The aim is to find the biaxial strain in the (100) plane that brings the band gap of Mo4Se3S5 (Cm) to 1.10 eV, with a tolerance of 0.01 eV. Runs were done with r2SCAN+D3(BJ) in VASP 6.6.1. Only a fixed set of settings can be used for the runs, namely -3.6, -2.4, -1.2 and 0 %.

The initial run was done at 0 % and yields 0.92 eV. The first run was made at an extreme of the available settings, and its result was too low. Only settings on one side therefore remain, so −2.4 % was tried next. This gave 1.06 eV. A straight line through the last two runs reaches the target at about −3.1 %. The nearest available setting is −3.6 %, which gives 1.13 eV. Neither −3.6 % nor −2.4 % gives a result within tolerance, although the target of 1.10 eV lies between them and no setting exists in between. The nearer of the two is −3.6 %, at 1.13 eV. Interpolating linearly, the target would be reached at about −3.1 %.